Using PET-MAD-S 1.6 in UPET 0.3.1, we calculate the Young's modulus of 13 crystals that contain lithium one at a time until we find one that reaches 92.52 GPa within 3.00 GPa.

Each candidate's volume per atom is already available from earlier calculations, and the table below sets these values out.

\begin{tabular}{lr}
\hline
candidate & volume per atom (Å³) \\
\hline
Li4PH (I4\_1/a) & 14.6 \\
Li3Pb (Fm-3m) & 18.4 \\
LiScI2N2 (P2\_1/c) & 28.4 \\
LiCuHgPbTe4 (I-4) & 32.5 \\
Li2Pd2PtSN8 (C2/m) & 10.6 \\
LiYF4 (R-3m) & 12.6 \\
LiGa (Fd-3m) & 14.8 \\
Li2ZnAl (F-43m) & 14.7 \\
LiGa2 (P6/mmm) & 16.7 \\
Li2La (P6/mmm) & 26.5 \\
Sr2LiPt (R3m) & 32.9 \\
Li2AgHF2 (P-3m1) & 10.1 \\
LiAlS2 (P3m1) & 19.8 \\
\hline
\end{tabular}

For crystals that contain lithium, earlier results suggest that the volume per atom and the Young's modulus tend to move in opposite directions: a larger volume per atom mostly comes with a lower Young's modulus. This helps us choose among the candidates.

Beginning with LiGa2, we find a Young's modulus of 68.62 GPa.

Since the value is too low, the search turns to a smaller volume per atom, choosing Li2Pd2PtSN8 (10.6 Å³). It gives 144.03 GPa.

A linear estimate from the last two results places the target near a volume per atom of 14.8 Å³. Among those left, LiGa comes closest with 14.8 Å³, and the calculation gives 91.34 GPa.

Since this is within the tolerance of the target, this crystal is the one we were looking for.